**Finding the biaxial strain in the (100) plane that gives SnO2 (rutile) a target volume per atom**

To find the biaxial strain in the (100) plane at which SnO2 (rutile) has a volume per atom of 11.966 Å³ (within 0.010 Å³), I ran a series of r2SCAN calculations in VASP 6.6.1. It should be said that the calculations are restricted to -2.25, -1.5, -0.75 and 0 %.

At -1.5 %, the calculation gives 12.011 Å³. At this point the result is too high. It is known that stretching a crystal usually gives it more volume, so the search moves to -2.25 %. This gives 11.939 Å³. The search ends without a suitable setting. The target of 11.966 Å³ lies between the results for -2.25 % and -1.5 %, which are neighbouring settings, but neither result falls within the tolerance. The closer of the two is -2.25 %, with 11.939 Å³. A linear interpolation between the two results reaches the target at roughly -1.97 %.